We want the pressure at which MgCdSn2O6 (R3) has a band gap of 1.973 eV, within 0.010 eV. The calculations for this are done with PBEsol in VASP. One practical point before we go on: calculations can be done only at 0, 2.5, 5 and 10 GPa.

At 0 GPa, the first calculation gives 1.701 eV. Here is what we know so far: the first run used the end of the range, and its value is too low. The remaining settings all lie on one side of it. Trying 2.5 GPa next, we get 1.776 eV. Following a straight line through the last two runs, the target should be at about 9.1 GPa. So we try 10 GPa, the nearest available setting, and get 1.974 eV. We have hit the target of 1.973 eV closely enough, so no more runs are needed. In total the search took three runs.